Finding the biaxial strain in the (0001) plane that gives Al2Ga5InSe8 (P3m1) a set minimum direct gap

Task: find the biaxial strain in the (0001) plane at which the minimum direct gap of Al2Ga5InSe8 (P3m1) reaches 0.23 eV within 0.06 eV, using LDA calculations in SIESTA 5.4.2. Structures: relaxed with PBE+D3(BJ) before these calculations. The calculations can be run at -3, 0, +1.5 and +3 % and at no other setting.

The run at 0 % comes out at 0.75 eV. The value exceeds the target. A second run at -3 %, to find the direction, gives 1.40 eV. Drawing a straight line through the last two results gives roughly +2.4 %. The closest setting, +3 %, yields 0.19 eV. This meets the target: +3 % gives 0.19 eV, after three runs.